## Locating the pressure that gives CoCu2AuSn4 (P3m1) a chosen mean nearest-neighbour distance

For CoCu2AuSn4 (P3m1), the question is which pressure gives a mean nearest-neighbour distance of 2.5877 Å, to within 0.0020 Å. It is answered with CHGNet 0.3.0 calculations in the chgnet package. The available settings are limited to 0, 1.5, 3 and 4.5 GPa.

At 0 GPa, the first result is 2.6128 Å. The value so far is too high. Since pressure usually brings the atoms closer together, the next setting is 1.5 GPa, which gives 2.5979 Å. A straight line through the last two runs reaches the target at about 2.5 GPa. The nearest available setting is 3 GPa, which gives 2.5872 Å. The result is close enough to the target, and no further runs are needed.